### The thickness of a film with (110) faces at which AlAs (zinc blende) attains a chosen ionisation energy

We next determine the thickness of a film with (110) faces that gives AlAs (zinc blende) an ionisation energy of 5.633 eV, within 0.020 eV, through a series of PBE+D4 calculations in VASP. The geometries used throughout were relaxed beforehand with PBE, a different method from the one used for the properties. Runs are available at 4.1, 8.1, 12.2 and 16.2 Å and at no other settings.

Our first calculation was done at 12.2 Å. It yields 5.322 eV. This is too low, and a single run does not tell us which way to go, so we made a second run at 4.1 Å. It gives 5.630 eV. The result falls within the tolerance, so this setting is the one we keep.